Locating a desired effective hole mass among crystals that contain selenium

Among 10 crystals that contain selenium, one with an effective hole mass of 0.217 mₑ, within 0.030 mₑ, was sought by calculating candidates in sequence with VASP 6.6.1 and PBEsol.

I list below the band gap of the candidates, as known from earlier calculations.

| candidate | structure | band gap (eV) |
|---|---|---|
| Pb5Te4Se | I4/mmm | 0.39 |
| MnZn3Te3Se | Amm2 | 0.49 |
| Mn3Se2S | C2/m | 0.36 |
| Cd3SeS2 | P31m | 0.83 |
| Li2HgSiSe4 | Aem2 | 1.70 |
| MgCd5Te3Se3 | P3m1 | 0.30 |
| MgCd5SeS5 | P3m1 | 0.94 |
| MgZnSe2 | P6_3mc | 1.56 |
| TiHg4GeSe8 | C2 | 0.69 |
| GaCu2BiSe4 | I-4 | 0.68 |

Among crystals that contain selenium, a larger band gap has mostly gone with a larger effective hole mass in earlier results. This guided the choice of candidates. A first calculation for MgCd5Te3Se3 gave 0.179 mₑ. With the result too low, a larger band gap was called for, and Mn3Se2S (0.36 eV) came next, giving 0.229 mₑ. This crystal is the one that was sought, and the search ended after two runs.